The mean nearest-neighbour distance of ScHf5 (P-62m) is to be brought to 3.0887 Å (tolerance 0.0020 Å) by varying the pressure. Each run uses PBE in VASP. Available settings for the runs: 0, 1, 2, 3 and 4 GPa. No other values can be run.

The first calculation, at 0 GPa, yields 3.1280 Å. The value is too high. Pressure usually brings the atoms closer together, so the search moves to 2 GPa, which gives 3.1083 Å. From a linear estimate through the last two points, the target lies at about 4.0 GPa. The nearest setting available is 4 GPa, which gives 3.0897 Å. That meets the target 3.0887 Å within tolerance. Search stopped after three runs.

For reference, the full sequence of runs is tabulated below.

<table>
<tr><th>pressure (GPa)</th><th>mean nearest-neighbour distance (Å)</th></tr>
<tr><td>0</td><td>3.1280</td></tr>
<tr><td>2</td><td>3.1083</td></tr>
<tr><td>4</td><td>3.0897</td></tr>
</table>